I wanted to find out which of 11 single layers had an electron affinity of 3.54 eV, within 0.10 eV. The candidates were calculated one at a time with PBEsol in GPAW 26.7.0. From earlier calculations, the band gap of every candidate was already known. These values are listed below.

```
candidate,band gap (eV)
HfSnSeS3,0.0
YBiCl2O2,3.7
PbF2,3.3
MnBiSbTe4,0.3
HfSe3,0.2
In2SbBr,1.1
Pb2SO,1.3
CdGeBr6,1.6
B2PN,1.7
HfSn3Se2S6,0.5
Zr2SeS3,0.7
```

Since earlier results for single layers mostly paired a larger band gap with a smaller electron affinity, this was used to decide which candidate to try.

The first calculation was for Pb2SO, and the result was 3.03 eV. Because the result was too low, the search turned to a smaller band gap. HfSn3Se2S6, with a band gap of 0.5 eV, gave 5.85 eV. A linear estimate based on the last two results gave a band gap of about 1.2 eV. The closest remaining candidate, In2SbBr at 1.1 eV, gave 3.53 eV. This identified the crystal that had been sought, so no more candidates were checked.